**Search among crystals of four elements for a given Debye temperature**

Task: among 11 crystals of four elements, find one with a Debye temperature of 392 K ± 10 K. Candidates are calculated one by one with PBE in VASP 6.6.1.

Values of volume per atom for the candidates are known from earlier calculations and are given in the following table.

```
candidate     structure  volume per atom (Å³)
AlGaIn2P4         P-4m2                23.482
Zn2Cd3TeSe4          Cm                28.358
Nb2MnCoSb2          R3m                17.804
Mg2Cd2Te3Se         R3m                33.579
SrHf2SnO6        P4/mmm                14.156
Al4SbAsP2          Amm2                23.665
InCuAgPd           P3m1                17.199
In5Sb2As2P          R3m                31.655
Al2GaB2N5           R3m                 8.998
AlCuAsBr     I2_12_12_1                25.805
Ca6SbPCl6        P4/mmm                28.623
```

For crystals of four elements, a larger volume per atom has mostly been found together with a lower Debye temperature in earlier results. The next candidate was selected on this basis. Zn2Cd3TeSe4 is calculated first: 201 K. Below target, hence a candidate with a smaller volume per atom: Nb2MnCoSb2 (volume per atom 17.804 Å³) gives 385 K. The crystal sought is therefore this one. No further candidates were examined.